The aim is to find the strain along [100] under uniaxial stress that brings the mean nearest-neighbour distance of GaInN2 (P-4m2) to 2.036 Å, within 0.001 Å. Each run is a PBE calculation in VASP. For reference, the available settings are -2, -1, 0, +1 and +2 %, and no others.

A first run is made at 0 %. The result is 2.040 Å.

A value that is too high calls for a change of setting, and stretching a crystal usually moves its atoms apart. The next choice is -2 %, with a result of 2.031 Å.

The last two points define a straight line that meets the target at about -0.9 %. At -1 %, the closest available setting, the value is 2.035 Å.

This falls within the tolerance, so the search is complete.